The task is to find the strain along [100] under uniaxial stress at which CaTi2PbO6 (P4mm) has a volume per atom of 12.42 Å³, within 0.01 Å³. The calculations use r2SCAN in the unnamed code. The available settings are limited to -1.5, -1, -0.5 and 0 %.

The search begins at 0 %, which gives 12.32 Å³. The first run used a setting at one end of the range. Its value was too low. Only settings on one side remain. The next run uses -1 %. It gives 12.39 Å³. By a straight line through the last two results, the target lies at about -1.43 %. The nearest setting available is -1.5 %. There the result is 12.46 Å³. No setting meets the target. The target 12.42 Å³ falls between the results for -1.5 % and -1 %, which are neighbours. Both miss the tolerance. The nearer one is -1 %, at 12.39 Å³. Linear interpolation gives about -1.21 %.